The target is a band gap of 4.0 eV, with a tolerance of 0.2 eV. The candidates are 12 crystals of space group P-3m1 that contain oxygen. The band gap comes from PW91 calculations in FLEUR MaX-R8.1, one crystal at a time. The geometries used here come from an earlier relaxation with PBE. The mean atomic mass is available for all candidates before the search. The list follows.

| candidate | mean atomic mass (u) |
|---|---|
| Ba2SrHf3O9 | 69.45 |
| La2O3 | 65.16 |
| LaLuAl2O6 | 46.38 |
| Lu2O3 | 79.59 |
| YTiAl2O6 | 28.67 |
| Ba2SrZr3O9 | 52.00 |
| ScInCu2O4 | 43.86 |
| Gd2O3 | 72.50 |
| ScGaCu2O4 | 38.22 |
| In2O3 | 55.53 |
| GaInCu2O4 | 46.95 |
| Hf2NbO6 | 60.65 |

The choice is guided by earlier results for crystals of space group P-3m1 that contain oxygen. In these, a higher mean atomic mass mostly comes with a larger band gap. First candidate: ScGaCu2O4, with a band gap of 0.9 eV. This is too low. A crystal with a higher mean atomic mass is next: La2O3, with 65.16 u. It gives 3.8 eV. The search ends with this crystal, after two runs. Its result is within the tolerance.